The question addressed here is what share of Zn replaced by Cd gives ZnTe (zinc blende) a lattice parameter a of 6.22 Å, within 0.02 Å. It is answered by a sequence of LDA calculations in VASP. Calculations are available only at the following settings: 0, 25, 50, 75 and 100 %.

Starting at 75 %, the value obtained is 6.32 Å. The result lies above the target. To establish the direction of the trend, a second run is performed at 100 %, with the result 6.42 Å. The straight line defined by the last two runs meets the target at approximately 50 %. The next run is therefore made at 50 %, the nearest available setting, giving 6.21 Å. The result is within the tolerance, so no further run is needed. In total, three runs were made.